# Maximum atomic spin moment among crystals of space group Pmmm

Which of 11 crystals of space group Pmmm has a maximum atomic spin moment of 2.23 μB, within 0.06 μB? The maximum atomic spin moment is calculated with PBE in the unnamed code, one candidate at a time. The table below lists the mean nearest-neighbour distance of each candidate from earlier calculations.

```
candidate  mean nearest-neighbour distance (Å)
Fe2Ni5Cu                                2.4947
Mn2PdPt                                 2.7134
MnCoNiPd                                2.6127
MnFe2Ni5                                2.4975
Fe3Co4Pd5                               2.6070
Co2PdPt                                 2.6531
FePd3                                   2.7106
NbCr3C4                                 2.0747
Fe2CoNi5                                2.4876
Mn2HgGe                                 2.6805
Fe3Co4Ni5                               2.4880
```

Earlier results for crystals of space group Pmmm show that those with a larger mean nearest-neighbour distance mostly have a larger maximum atomic spin moment. This trend guides the choice of candidates.

A first calculation for MnCoNiPd gives 3.36 μB.

This lies above the target. With its smaller mean nearest-neighbour distance of 2.0747 Å, NbCr3C4 is calculated next and gives 1.43 μB.

The value is too low, so we turn to Fe2CoNi5, whose mean nearest-neighbour distance is larger at 2.4876 Å. Its result is 2.85 μB.

For the target of 2.23 μB, the computed values and the search rule place the required mean nearest-neighbour distance between 2.0747 Å and 2.4876 Å. No remaining candidate has mean nearest-neighbour distance in this range, so the search was stopped after three runs. The nearest value obtained was 2.85 μB, for Fe2CoNi5.